Target: a density of 6.022 g/cm³ for Ge3C (P-4m2), within 0.200 g/cm³. Variable: share of Ge replaced by Si. Method: LDA in CP2K. The available settings are restricted to 0, 33.3, 66.7, 83.3 and 100 %.

The search starts at 66.7 %, which gives 4.024 g/cm³. Since the value is too low and its dependence on the setting is not yet known, a second run is made at 83.3 %. It gives 3.428 g/cm³. A straight line through the two latest results gives about 11 %. The nearest setting that can be used is 0 %. It gives 5.922 g/cm³. The result matches 6.022 g/cm³ within the tolerance. The search ends here.